**Biaxial strain in the (0001) plane as a control parameter for the mean nearest-neighbour distance of Zn3TlAs2P (P-6m2)**

Calculations at the PET-OMat-S level with UPET were used to find the biaxial strain in the (0001) plane for which the mean nearest-neighbour distance of Zn3TlAs2P (P-6m2) equals 2.540 Å to within 0.001 Å. Only the settings -1, -0.5, 0, +0.5 and +1 % could be sampled in the calculations.

A value of 2.545 Å resulted from the initial run at +1 %. The value obtained so far was too high. Since stretching a crystal usually moves its atoms apart, the search moved to 0 %, which gave 2.535 Å. Linear estimation from the last two runs gives approximately +0.50 %. The calculation was therefore performed at +0.5 %, the nearest setting available, and gave 2.540 Å. With this value, the target is reproduced within the tolerance, and the search was terminated.